**Matching a wanted shear modulus within crystals that contain molybdenum**

Among 9 crystals that contain molybdenum, we search for one whose shear modulus is 196.4 GPa within 2.0 GPa. The candidates are calculated one by one with r2SCAN, using the unnamed code.

From earlier calculations, the mean nearest-neighbour distance of each candidate is already known. The values are listed below.

```
candidate	mean nearest-neighbour distance (Å)
WMoN2 (P-6m2)	2.169
TaMoN2 (P-6m2)	2.203
NbMo (CsCl type)	2.788
NbMoN2 (P-6m2)	2.195
WMo3 (Fm-3m)	2.733
WMo (P4/nmm)	2.734
W3Mo (Fm-3m)	2.740
WMo (CsCl type)	2.736
VMoN2 (P-6m2)	2.103
```

In crystals that contain molybdenum, as earlier results show, the shear modulus mostly decreases as the mean nearest-neighbour distance becomes larger. This served as our guide in the search. The search begins with WMo (P4/nmm). Its shear modulus is 142.2 GPa. The last result falls short, so we go to TaMoN2, where the mean nearest-neighbour distance is smaller (2.203 Å). The calculation gives 197.7 GPa. This crystal is the one the search was after. Finding it took two runs in total.